Using VASP 6.6.1 with PBEsol, we determined which pressure brings the volume per atom of HgS (P3_121) to 20.452 Å³, allowing a deviation of 0.060 Å³. Runs are available at 0, 1, 2 and 4 GPa and at no other settings.

At 0 GPa, the calculated value is 20.592 Å³. Given that pressure lowers the volume per atom, and that the value found so far is too high, the search continues at 2 GPa. The result there is 20.019 Å³.

The target therefore lies between the results at 0 GPa and 2 GPa, so 1 GPa, which lies between them, was tried next. It gives 20.285 Å³. Between the neighbouring settings 0 GPa and 1 GPa the result passes through the target of 20.452 Å³, but neither setting itself comes within the tolerance. The best available result is therefore that for 0 GPa, 20.592 Å³. On a linear interpolation, the target corresponds to about 0.5 GPa.